We look for the biaxial strain in the (100) plane that brings the density of BaFe2P2 (I4/mmm) to 5.873 g/cm³, within 0.010 g/cm³, calculating each setting with PET-OMat-S in UPET 0.3.1. The settings available for the runs are -3, -2, -1 and 0 %, and no others.

The first run, at 0 %, gives 5.708 g/cm³. The value so far is too low. Since stretching a crystal usually lowers its density, we move to -2 %, which gives 5.877 g/cm³. The value lies within the tolerance of the target, so no further runs are needed.